Matching a wanted cohesive energy among crystals of two elements

Our goal is a crystal with a cohesive energy of 3.1 eV/atom, within 0.1 eV/atom, among 8 crystals of two elements. With PBE in the unnamed plane-wave code, we calculate one candidate at a time until we find one. Before starting, we gather the volume per atom of each candidate from earlier calculations in the following table.

```
candidate           volume per atom (Å³)
AlSb (zinc blende)                  30.2
GaAs (Pa-3)                         21.9
TeO2 (P2_12_12_1)                   15.9
InN (zinc blende)                   16.1
BiTe (R-3m)                         33.7
TiS2 (Fd-3m)                        19.8
MoP (P-6m2)                         14.5
ZnS (P6_3mc)                        20.2
```

Since earlier results for crystals of two elements show that those with a larger volume per atom mostly have a lower cohesive energy, we let the volume per atom guide our choice.

We begin the search with InN, obtaining a cohesive energy of 3.7 eV/atom. The result lies above the target. Following the rule of thumb, we pick a crystal whose volume per atom is larger, namely TiS2 (19.8 Å³), and obtain 5.1 eV/atom. The result for TiS2 moved away from the target, against the rule of thumb, so the volume per atom is not all that counts. We continue the search. Because the value is above the target, we look for a larger volume per atom and take BiTe (33.7 Å³). Its result is 2.5 eV/atom. From the last two results, a linear estimate gives a volume per atom of roughly 30.5 Å³. Among the candidates left, AlSb is nearest with 30.2 Å³. The result is 3.1 eV/atom. AlSb meets the target of 3.1 eV/atom with 3.1 eV/atom, after four runs.